Using G0W0@PBE in VASP 6.6.1, we calculate the band gap of 13 crystals of space group R3m one by one until a value of 0.9 eV, within 0.1 eV, is found. Relaxation of the crystal structures had been carried out earlier, with LDA. The following table gives the mean atomic mass, which is known for all candidates.

| candidate | mean atomic mass (u) |
|---|---|
| CaSnO3 | 41 |
| K2TaNbO6 | 45 |
| Al3In2As5 | 69 |
| MgZnTe2 | 86 |
| NaYAsBr | 67 |
| Al2SbAs | 63 |
| GeTe | 100 |
| MgHgSe2 | 96 |
| ZrHfNi2Sn2 | 104 |
| Sc2CS | 33 |
| Al2AsP | 40 |
| MgSiN2 | 20 |
| ZrTiPb2O6 | 65 |

Among crystals of space group R3m, a higher mean atomic mass has mostly gone together with a smaller band gap in earlier results, and the choice of candidates is guided by this.

1. The first candidate is GeTe, with a band gap of 0.4 eV.
2. This is too low, so a crystal with a lower mean atomic mass comes next: MgZnTe2, whose mean atomic mass is 86 u. It gives 2.5 eV.
3. From the last two results, a linear estimate suggests a mean atomic mass of about 97 u. We therefore calculate MgHgSe2, whose mean atomic mass of 96 u is the closest left, and obtain 0.9 eV.

This crystal is therefore the one that was sought, and the search ends after three runs.